# Searching films that contain antimony for a target ionisation energy

Among 9 films that contain antimony, which one comes to an ionisation energy of 3.9 eV, within 0.1 eV? To find out, PBEsol calculations are run in VASP 6.6.1, one crystal at a time.

The table below collects the mean nearest-neighbour distance for every candidate, as found in earlier calculations.

```
candidate           crystal structure    film  mean nearest-neighbour distance (Å)
NaZnSb(100)                    P4/nmm   4.4 Å                                2.757
SrCuSb(11-20)                P6_3/mmc   4.5 Å                                2.668
Ga3SbAs2(11-20)                  P3m1   6.2 Å                                2.481
Sb4Te3S3(010)                      Cm   4.1 Å                                2.546
YPtSb(110)               half-Heusler   4.6 Å                                2.669
Sb2AsS2(110)                     C2/m  14.7 Å                                2.492
BiSbTe4(010)                     C2/m   4.6 Å                                2.811
Al2In3Sb4As(11-20)                R3m   6.7 Å                                2.675
Ga5SbAs4(010)                      Cm   8.2 Å                                2.457
```

The choice is guided by a trend seen earlier for films that contain antimony. Those with a larger mean nearest-neighbour distance mostly show a lower ionisation energy.

The search begins with YPtSb(110), whose ionisation energy is 3.5 eV. Too low, so a smaller mean nearest-neighbour distance is wanted next. Sb4Te3S3(010), with 2.546 Å, gives 5.1 eV. A linear estimate through the last two points gives a mean nearest-neighbour distance of about 2.638 Å. The remaining crystal closest to that is SrCuSb(11-20), at 2.668 Å. It comes out at 3.9 eV. This crystal is the one that was looked for, so the search stops here.